Calculations with rev-vdW-DF2 in VASP are used to find the pressure at which the mean nearest-neighbour distance of ReSnTe2Se2 (Pm) comes to 2.6130 Å, to within 0.0010 Å. Calculations are available only at 0, 1.5, 3 and 4.5 GPa.

Starting at 0 GPa, the calculation gives 2.6208 Å. The value obtained so far is too high. Since pressure usually brings the atoms closer together, the next setting is 1.5 GPa, which gives 2.6133 Å. This is within the tolerance of the target, and the search ends here.